For Li3P (P6_3/mmc), the question is which biaxial strain in the (0001) plane gives a minimum optical phonon frequency of 123.34 cm⁻¹, within 0.40 cm⁻¹. Calculations with r2SCAN, run in the unnamed plane-wave code, are used to answer it. Keep in mind that runs exist only for 0, +1, +2 and +3 %, so the answer must be one of these settings.

The first run, at 0 %, gives 132.37 cm⁻¹. The search began at one boundary of the settings, where the value proved too high. Moving to the only side left, it tries +1 % and finds 129.65 cm⁻¹. The last two results, joined by a straight line, reach the target at about +3.3 %. Taking the nearest available setting, +3 %, gives 123.51 cm⁻¹. This is within the tolerance, so the search ends here.